Calculations with MACE-MPA-0+D3(BJ) in MACE 0.3.16 are used to track down the share of Li replaced by Ag at which the volume per atom of LiCl (rock salt) comes to 18.11 Å³, allowing a margin of 0.20 Å³. Runs are available at 0, 25, 50, 75 and 100 % and at no other settings.

At 75 %, the opening run comes out at 20.44 Å³. That is too high, but a single run does not reveal which way to go, so a second run follows at 100 %. It gives 21.09 Å³. The last step went the wrong way, so the next run is made on the other side, at 50 %. It gives 19.52 Å³.

A linear estimate from the last two runs points to roughly 5 %, so the next run uses the nearest available setting, 0 %, and yields 16.49 Å³. Fitting a straight line to the last two points puts the target near 27 %. At 25 %, the nearest setting available, the result is 18.18 Å³. With that, the target of 18.11 Å³ is met within the tolerance, and five runs turned out to be enough.